**Search over strain along [001] under uniaxial stress for a target density of GaInSbN (Pmc2_1)**

The question addressed is at which strain along [001] under uniaxial stress the density of GaInSbN (Pmc2_1) reaches 6.378 g/cm³, within 0.004 g/cm³. This is answered by PET-OMAD-S calculations in UPET. For this question, results can be obtained at -2, -1, 0, +1 and +2 % only.

A first run was made at +1 %, giving 6.335 g/cm³.

With the value so far being too low, the search is moved towards 0 %, because stretching a crystal usually lowers its density. This run gives 6.358 g/cm³.

The linear estimate based on the last two runs is about -0.9 %. Since -1 % is the nearest available setting, it was chosen, giving 6.379 g/cm³.

The result lies within the tolerance of the target, and no further runs are made. In total, three runs were required.